Fe (bcc), mean nearest-neighbour distance. Want 2.4961 Å, within 0.0010 Å. Will scan biaxial strain in the (001) plane. EAM calculations in LAMMPS. Settings are limited to -2, -1, 0, +1 and +2 %. Other values cannot be run.

First run at +1 %: 2.4891 Å.

+2 % is next, because stretching a crystal usually moves its atoms apart and the value so far is too low. It gives 2.4960 Å.

That is within the tolerance. We stop here.